I searched for the pressure at which the lattice parameter c of SrCaHf2O6 (P4/mmm) is 8.10 Å, give or take 0.01 Å, using MACE-MPA-0 in MACE. Keep in mind that the calculations can only be done at 0, 2.5, 5 and 10 GPa.

The first run, at 0 GPa, gave 8.24 Å.
With the current value too high, and given that pressure usually shortens the lattice parameters, the sensible next step was 2.5 GPa. It produced 8.20 Å.
A straight line through the last two runs reaches the target at about 8.7 GPa. The nearest setting available is 10 GPa, which gave 8.10 Å.
With that, the target of 8.10 Å is met within the tolerance, and the search is done.